### Search over strain along [010] under uniaxial stress for a target volume per atom in ZrTi2PdSi4 (Pm)

At which strain along [010] under uniaxial stress does the volume per atom of ZrTi2PdSi4 (Pm) come to 15.52 Å³, within 0.01 Å³? Calculations with PBEsol in VASP give the answer. Results can be looked up for the settings -3, -1.5, 0, +1.5 and +3 %, but not for any intermediate setting.

The first run, at 0 %, gives 15.44 Å³. The value so far is too low. Since stretching a crystal usually gives it more volume, the next run moves to +1.5 %, which gives 15.48 Å³.

Drawing a straight line through the last two results, we expect the target at about +3.0 %. The run at +3 %, the nearest setting we can use, gives 15.51 Å³. That is close enough to the target of 15.52 Å³, and the search ends after three runs.